The minimum direct gap of GaAlAs2 (R3m) should come to 0.98 eV, within 0.01 eV. I search over the pressure, with LDA in CP2K 2026.2. Runs are possible at 0, 0.5, 1, 1.5 and 2 GPa only.

Starting point 0 GPa. Result: 0.87 eV.

I started at one end of the available settings and the value was too low. Every remaining setting lies on one side. With 1 GPa the value is 0.95 eV.

From a straight line through the last two runs: about 1.38 GPa. Next run at 1.5 GPa, the closest I can use. Result: 0.98 eV.

This is close enough to 0.98 eV. The search ends after three runs.

I collect all runs in the table below, earliest first.

```
pressure (GPa)  minimum direct gap (eV)
0                                  0.87
1                                  0.95
1.5                                0.98
```